# Looking for the biaxial strain in the (001) plane that gives Ga2AsP (Pmn2_1) the wanted maximum zone-centre phonon frequency without LO shift

This search looks for the biaxial strain in the (001) plane that brings the maximum zone-centre phonon frequency without LO shift of Ga2AsP (Pmn2_1) to 353 cm⁻¹ (tolerance 1 cm⁻¹). Calculations use PBEsol in VASP 6.6.1. The available settings are limited to -1, 0, +1 and +2 %, and the answer must be sought among these.

Run 1 at 0 % gives 364 cm⁻¹.

That is too high, and one run doesn't show which way to go, so we tried +1 % next. It gives 358 cm⁻¹.

A straight line through the last two runs hits the target at about +1.8 %. The nearest available setting is +2 %, which gives 353 cm⁻¹.

This falls within the tolerance of the target, and the search ends after three runs.